Determination of the strain along [010] under uniaxial stress at which NbVO4 (Cmmm) attains a prescribed density

For NbVO4 (Cmmm), the strain along [010] under uniaxial stress is sought at which the density amounts to 5.090 g/cm³, with a tolerance of 0.005 g/cm³. Calculations with PBE in VASP serve to find it. The settings open to calculation are restricted to 0, +1, +2 and +3 %.

The starting point is 0 %, for which 5.157 g/cm³ is found. The value obtained so far is too high. Since stretching a crystal usually lowers its density, the next run is made at +1 %, which gives 5.123 g/cm³. A straight line through the last two runs reaches the target at about +2.0 %. The nearest available setting is +2 %, which gives 5.088 g/cm³. This value lies within the tolerance of the target, so the search is concluded after three runs.